## Adjusting the pressure to obtain a chosen lattice parameter c for ZrTiSiGe (Pm)

The question addressed by these PET-OMAD-S calculations in UPET 0.3.1 is at which pressure the lattice parameter c of ZrTiSiGe (Pm) equals 5.936 Å, within a tolerance of 0.010 Å. Runs can be performed at 0, 4, 8 and 12 GPa, and at no settings in between.

The search begins at 12 GPa, with a result of 5.714 Å. At this point the result is too low. It is known that pressure usually shortens the lattice parameters. This points the search toward 8 GPa, where the value is 5.777 Å. According to a straight line through the previous two runs, the target lies at about -2.1 GPa. At 0 GPa, the setting closest to this, the calculation gives 5.932 Å. This meets the target of 5.936 Å: at 0 GPa, the value is 5.932 Å, reached after three runs.